**On the biaxial strain in the (100) plane required for a given density of states near the Fermi level of CaTaNb2O6 (Amm2)**

The question is at which biaxial strain in the (100) plane the density of states near the Fermi level of CaTaNb2O6 (Amm2) reaches 0.45 states/eV per atom, within 0.01 states/eV per atom. I approached it with PBEsol calculations in Quantum ESPRESSO. Runs are possible at -4.5, -3, -1.5 and 0 % and at no other settings.

At 0 %, the calculation gives 0.29 states/eV per atom. An extreme setting was used first, and the value it produced is too low. The remaining options are all on one side, so the next run is at −3 %, with the result 0.43 states/eV per atom. The direction was correct but the step too short, so I went on to −4.5 %, which gave 0.45 states/eV per atom. The result is within the tolerance, which ends the search after three runs.